# Search over biaxial strain in the (0001) plane for a target volume per atom in InSe (R3m)

To find the biaxial strain in the (0001) plane at which the volume per atom of InSe (R3m) comes to 29.062 Å³ within 0.040 Å³, we ran PBE+D3(BJ) calculations in VASP. Runs were only possible at -0.75, 0, +0.75 and +1.5 %.

A first run was made at 0 % and gave 29.324 Å³. Because stretching a crystal usually gives it more volume and the last result was too high, the next setting followed directly: -0.75 %. Its run gave 29.060 Å³. With that, the target was met and the search was closed. Interpolating between the runs put the exact value of 29.062 Å³ at about -0.744 %.